## A target maximum zone-centre phonon frequency without LO shift among crystals of space group C2/m

The search covers 14 crystals of space group C2/m. Target: a maximum zone-centre phonon frequency without LO shift of 312.55 cm⁻¹, within 5.00 cm⁻¹. Each candidate is calculated in turn, with EAM in LAMMPS.

Earlier calculations supply the mean nearest-neighbour distance for each candidate. The table below gives them.

```
candidate,mean nearest-neighbour distance (Å)
TaAg5,2.79
Al2Cu2Pt,2.63
CoCuAu2,2.68
Co2NiPt3,2.60
FeAu3,2.75
Ta3W4,2.75
Fe5Co2,2.46
Ta2W2Mo3,2.74
NiCu4,2.53
Co2NiPdPt2,2.60
Ag3Mo5,2.74
Co2Cu,2.50
FePd3,2.67
Ni5Pt,2.49
```

For crystals of space group C2/m, mean nearest-neighbour distance and maximum zone-centre phonon frequency without LO shift tend to move in opposite directions. Earlier results show a larger mean nearest-neighbour distance mostly paired with a lower maximum zone-centre phonon frequency without LO shift. This steers the choice.

FeAu3 is calculated first. It gives 184.88 cm⁻¹. That is too low. The next candidate has a smaller mean nearest-neighbour distance: Fe5Co2, at 2.46 Å. It gives 309.84 cm⁻¹. This crystal fits the requirement. No further candidates are needed.